Problem: find a crystal among 11 crystals of space group P-3m1 with a mean nearest-neighbour distance of 2.583 Å, within 0.030 Å. Method: calculate the mean nearest-neighbour distance with RPBE in SIESTA, candidate by candidate. For all candidates, the mean atomic mass is known in advance:

| candidate | mean atomic mass (u) |
|---|---|
| Lu2ScZn9 | 81.94 |
| CdPb2Te3 | 151.60 |
| CdPb2S3 | 103.83 |
| CsScMo2O8 | 41.48 |
| La2O3 | 65.16 |
| Li2Mg3Au | 47.29 |
| La2SO2 | 68.38 |
| Zr3HfN4 | 63.52 |
| Mg2HgSe3 | 81.02 |
| CdPb2Se3 | 127.29 |
| ZrMoN2 | 53.80 |

The choice is guided by earlier results for crystals of space group P-3m1, in which a higher mean atomic mass mostly comes with a larger mean nearest-neighbour distance.

1. Our first choice is CsScMo2O8, and its mean nearest-neighbour distance is 1.956 Å.
2. The result is below the target. We therefore turn to a crystal with a higher mean atomic mass, namely CdPb2S3 (103.83 u), and obtain 2.930 Å.
3. A linear estimate based on the last two results points to a mean atomic mass of about 81.62 u. We take Lu2ScZn9, whose mean atomic mass of 81.94 u is closest among those left, and get 2.923 Å.
4. This is too high, so the next candidate should have a lower mean atomic mass: ZrMoN2, with 53.80 u. It gives 2.240 Å.
5. A straight line through the last two results puts the target at a mean atomic mass of about 67.93 u. Among the remaining candidates, La2SO2 comes nearest, with 68.38 u, and gives 2.573 Å.

Its value matches the target of 2.583 Å within the tolerance, and the search stops after five runs.